To find the share of S replaced by Se that gives HfS2 (single layer) an electron affinity of 5.12 eV (within 0.01 eV), I ran a series of PBE calculations in GPAW. Runs can be set up at 0, 16.7, 83.3 and 100 %, but not at any setting other than these.

The first run, at 100 %, gives 4.94 eV. At an end of the range, the first value was too low. There is nothing further out to try, so the search steps inward to 83.3 %, where the value is 4.95 eV. The last step went the right way but not far enough, so the next run is at 16.7 %, further on. It gives 5.07 eV. The result moved toward the target but did not reach it. A run further along, at 0 %, gives 5.11 eV. This result is close enough to 5.12 eV, and the search ends after four runs.